We want to find the strain along [100] under uniaxial stress at which FeMo (Cmme) has a Fermi velocity of 4.192 ×10⁵ m/s, give or take 0.010 ×10⁵ m/s. To find it, we run LDA calculations in SIESTA. Before these calculations, all structures were relaxed with PBEsol. The available settings are limited to -1, 0, +1 and +2 %.

Starting at +1 %, the result is 4.279 ×10⁵ m/s. Since the value is too high and one run shows no direction, we add a run at -1 %. It comes out at 4.406 ×10⁵ m/s.

A straight line through the last two runs reaches the target at about +2.4 %. The nearest setting available is +2 %, which gives 4.198 ×10⁵ m/s. The result falls within the tolerance, so the search is finished after three runs.

For reference, here are all of these runs again, in the order they were carried out.

| strain (%) | mean Fermi velocity (×10⁵ m/s) |
|---|---|
| 1 | 4.279 |
| -1 | 4.406 |
| 2 | 4.198 |